The task is to find which of 15 crystals that contain fluorine has a density of 5.3 g/cm³, to within 0.2 g/cm³. We work through the candidates one by one. The calculations use PBE in VASP. The table below gives the known mean atomic mass of every candidate.

| candidate | structure | mean atomic mass (u) |
|---|---|---|
| Zr2F | P4_2/nmc | 67.15 |
| MgF3 | P-6m2 | 20.32 |
| DyMgF | P6_3/mmc | 68.60 |
| WCl2F4 | P-4m2 | 47.25 |
| LaF5 | P-6m2 | 38.98 |
| Pb3F | Cu3Au type | 160.15 |
| DyBe2F2 | P4/mmm | 43.70 |
| ZrBeF4 | F-43m | 29.37 |
| Zn2BF | Fd-3m | 40.14 |
| LiF | P4/mmm | 12.97 |
| Sn2F | Pnnm | 85.47 |
| LiTlF3 | cubic perovskite | 53.66 |
| SnF4 | I4/mmm | 38.94 |
| BaMgPF | P4/nmm | 52.90 |
| AlClF2 | P6/mmm | 25.11 |

Earlier results for crystals that contain fluorine show a trend. Those with a higher mean atomic mass mostly have a higher density. I used this to choose the next candidate. For ZrBeF4, the first candidate, we get 4.5 g/cm³. The value is too low, so the next crystal needs a higher mean atomic mass. We try Zn2BF (40.14 u) and get 2.8 g/cm³. The result for Zn2BF moved away from the target. This goes against the rule of thumb. So mean atomic mass is not all that counts. We continue the search. Since the result is too low, we look for a higher mean atomic mass. Sn2F has 85.47 u. Its result is 5.9 g/cm³. A straight line through the last two results puts the target at a mean atomic mass of about 76.70 u. Of the crystals left, DyMgF comes closest, at 68.60 u. It gives 5.3 g/cm³. It meets the target within the tolerance. The search needed four runs to find this crystal.